Choosing the pressure at which Si7Ge3 (Imm2) attains a required lattice parameter c

At which pressure does the lattice parameter c of Si7Ge3 (Imm2) reach 27.36 Å, to within 0.03 Å? Calculations with PET-MAD-S 1.6 in UPET 0.3.1 are used to find out. The choice of settings is limited to 0, 2, 4 and 6 GPa, and no further values can be calculated.

A first calculation at 0 GPa yields 27.56 Å.
So far the result is too high. Given that pressure usually shortens the lattice parameters, the setting on the side indicated is 2 GPa, and it yields 27.34 Å.
That is close enough to the target to count, and the search ends here.